**Selecting among crystals that contain cobalt by their densities of states near the Fermi level**

Among 8 crystals that contain cobalt, I look for a density of states near the Fermi level of 0.90 states/eV per atom within 0.03 states/eV per atom. Each candidate is calculated in turn with LDA in FLEUR. The geometries come from an earlier relaxation with PBEsol, not from the method used for the properties. Below, the candidates are listed with their mean atomic mass, which is already known.

```json
[
  {"candidate": "Co2Pt (CdI2 type)", "mean atomic mass (u)": 104.32},
  {"candidate": "AlCoAg2 (R-3m)", "mean atomic mass (u)": 75.41},
  {"candidate": "LaCo2B2 (I4/mmm)", "mean atomic mass (u)": 55.68},
  {"candidate": "AlFeCo2 (Heusler)", "mean atomic mass (u)": 50.17},
  {"candidate": "Co2RuSi6 (P-3m1)", "mean atomic mass (u)": 43.05},
  {"candidate": "CoPt (WC type)", "mean atomic mass (u)": 127.01},
  {"candidate": "Mn2CoRhGe2 (P-6m2)", "mean atomic mass (u)": 69.50},
  {"candidate": "FeCoPdRh (Pmmm)", "mean atomic mass (u)": 81.03}
]
```

For crystals that contain cobalt, earlier results indicate that the density of states near the Fermi level is mostly higher where the mean atomic mass is higher. This guides my choice.

1. A first calculation for CoPt yields 1.02 states/eV per atom.
2. The value lies above the target, so I select Co2Pt, with a lower mean atomic mass of 104.32 u. I find 0.88 states/eV per atom.

This crystal is the one sought, as its value is close enough to 0.90 states/eV per atom to meet the tolerance.